For CdTe (zinc blende), I searched for the share of Te replaced by Se that gives a lattice parameter a of 6.1427 Å within 0.0200 Å, using calculations with LDA in SIESTA. Only 0, 25, 50, 75 and 100 % could be used as settings in my runs.

For a starting point I chose 100 %. This gave 5.9920 Å. Since I had started at one end of the range and the result was too low, I could only move in one direction. I chose 50 % next, and it gave 6.1899 Å. Because the target fell between the values at 50 % and 100 %, I picked 75 % as a point in between, which gave 6.0910 Å. Neither 50 % nor 75 % gives a result within the tolerance of the target, although the target of 6.1427 Å lies between their results and the two settings are neighbours. The best I could get was 6.1899 Å with 50 %. A straight line between the two results reaches the target at roughly 62 %.